# Screening crystals of three elements for a given value of effective electron mass

One candidate at a time, r2SCAN-L calculations in VASP give the effective electron mass of 15 crystals of three elements, with the aim of reaching 0.51 mₑ within 0.02 mₑ.

Values of the band gap for all candidates come from earlier calculations and are shown here.

| candidate | band gap (eV) |
|---|---|
| CaZnO2 (P-4m2) | 1.39 |
| MgHgTe2 (I-42d) | 1.10 |
| CuScO2 (R-3m) | 2.37 |
| CsYSe2 (R-3m) | 2.07 |
| B5As4P (R3m) | 1.29 |
| B5SbAs4 (R3m) | 0.85 |
| Si3SnO8 (P3) | 3.67 |
| BaAsH (R3m) | 0.86 |
| YGaN2 (R-3m) | 1.80 |
| B2SbAs (Cm) | 0.74 |
| Zn3TeS2 (P3m1) | 0.58 |
| MgHgS2 (I-42d) | 1.50 |
| Sc2ZnO4 (R3m) | 2.93 |
| SbNO (I2_12_12_1) | 1.20 |
| AsNO (I2_12_12_1) | 2.30 |

Earlier results for crystals of three elements show that those with a larger band gap mostly have a larger effective electron mass. This guides the choice of the next candidate.

For the first candidate, CuScO2, the calculated effective electron mass is 0.73 mₑ.

With the value too high, a candidate with a smaller band gap follows. MgHgS2, whose band gap is 1.50 eV, gives 0.21 mₑ.

The last two results, joined by a straight line, point to a band gap of about 2.00 eV. Running CsYSe2 (2.07 eV), the nearest remaining, gives 0.50 mₑ.

This matches the target of 0.51 mₑ, so the search stops with this crystal.